We want to find the pressure at which FeRu (Cmmm) has a mean nearest-neighbour distance of 2.507 Å, within 0.002 Å. The runs are done with PBE, using VASP 6.6.1. We should keep in mind that runs can only be made at the following settings: 0, 4, 8, 12 and 16 GPa.

The first run, at 0 GPa, gives 2.552 Å. The value so far is too high. Since pressure usually brings the atoms closer together, the next setting should lie on the side this indicates, and so we take 8 GPa, which gives 2.524 Å. A straight line through the last two runs reaches the target at about 12.9 GPa. The nearest available setting is 12 GPa, and it gives 2.511 Å. Since the change went the right way but not far enough, the next run is at 16 GPa. It gives 2.500 Å. No setting delivers a result within the tolerance. The target of 2.507 Å is bracketed by the adjacent settings 12 GPa and 16 GPa, but neither one is close enough. We therefore report 12 GPa, with 2.511 Å, as the nearest, and note that a linear estimate puts the target at about 13.5 GPa.

Set out in sequence, the runs just described are as follows.

```
pressure (GPa)  mean nearest-neighbour distance (Å)
0                                             2.552
8                                             2.524
12                                            2.511
16                                            2.500
```